To see at which pressure ScIn2AsP2 (P-6m2) attains a lattice parameter a of 4.41 Å, within 0.01 Å, we run a sequence of calculations with PBE+D3(BJ) in VASP. The calculations are limited to a fixed set of settings, namely 0, 1.5, 3 and 4.5 GPa, and no values in between are available.

The first run, at 0 GPa, gives 4.44 Å.
The value so far is too high. Since pressure usually shortens the lattice parameters, the next setting should lie on the side this indicates, and so we take 3 GPa, which gives 4.38 Å.
Treating the last two runs as lying on a straight line, the target falls at about 1.5 GPa. At 1.5 GPa, the nearest available setting, we find 4.41 Å.
That meets the tolerance, and we can stop after three runs.